The task is to find, among 13 crystals that contain oxygen, a crystal whose density is 6.79 g/cm³ to within 0.20 g/cm³. Each candidate is calculated separately using VASP 6.6.1 with SCAN. Here is the mean atomic mass of every candidate, known in advance.

| candidate | structure | mean atomic mass (u) |
|---|---|---|
| CoO | WC type | 37 |
| AlO | CsCl type | 21 |
| KNbO3 | cubic perovskite | 36 |
| Al2O3 | P-3m1 | 20 |
| MgO | WC type | 20 |
| FeO | rock salt | 36 |
| HfO2 | fluorite | 70 |
| SiO2 | P6_422 | 20 |
| CoO | rock salt | 37 |
| SnO | Pmn2_1 | 67 |
| BPO4 | I-4 | 18 |
| TiO | CsCl type | 32 |
| FePbO3 | cubic perovskite | 62 |

Among crystals that contain oxygen, earlier results show that a higher mean atomic mass mostly goes with a higher density. I let this guide which candidate to try.

The first calculation, for MgO, gives 3.52 g/cm³. The value is below the target. I therefore chose CoO (WC type), with its higher mean atomic mass of 37 u, and got 6.74 g/cm³. This crystal is the one that matches the target of 6.79 g/cm³, so the search is complete.